# Target mean nearest-neighbour distance for NbSF2 (P4/mmm): search over biaxial strain in the (001) plane

The biaxial strain in the (001) plane is sought at which NbSF2 (P4/mmm) has a mean nearest-neighbour distance of 2.1046 Å, to within 0.0030 Å. The mean nearest-neighbour distance is calculated with SevenNet-l3i5 using SevenNet 0.13.0. Runs can be performed at -4.5, -3, -1.5 and 0 %, and at no other setting.

The search starts at -1.5 %, with a result of 2.1279 Å. It is known that stretching a crystal usually moves its atoms apart. As the value was too high, the search moved to -4.5 %, and the result was 2.0812 Å. Linear estimation from the last two runs places the target near -3.0 %. The closest available setting, -3 %, gives 2.1048 Å. This is within the tolerance, and the search was stopped after three runs.